The question addressed was at which pressure the Poisson's ratio of Mg2FeH6 (Fm-3m) attains 0.1946, within 0.0030. It was answered by PBEsol calculations performed with Quantum ESPRESSO 7.5. Only the settings 0, 5, 10 and 20 GPa can be used for the runs.

Initially, 10 GPa was used, and 0.2270 was obtained. The first value lies above the target. To establish which way to proceed, a second run was carried out at 20 GPa. The result was 0.2493.

According to a straight line through the last two runs, the target lies at about -4.5 GPa. The closest setting available, 0 GPa, gave 0.1925. This lies within the tolerance, and the search is ended.

A record of the runs, in the order in which they were made, is given below.

| pressure (GPa) | Poisson's ratio |
|---|---|
| 10 | 0.2270 |
| 20 | 0.2493 |
| 0 | 0.1925 |